Finding the pressure at which CaSn2PbO6 (P4/mmm) reaches a chosen minimum direct gap

Here I looked for the pressure that gives CaSn2PbO6 (P4/mmm) a minimum direct gap of 3.3 eV, allowing a deviation of 0.1 eV. All runs used PBEsol in GPAW 26.7.0. Keep in mind that we can only run the calculations at 0, 5, 10, 15 and 20 GPa, so the answer has to be one of those settings.

I started at 20 GPa, which gives 3.6 eV. Starting at an extreme setting has a useful consequence here: the value was too high, so every remaining candidate lies on the same side. The next run used 10 GPa and returned 3.3 eV. That is close enough to 3.3 eV, so no further runs were needed.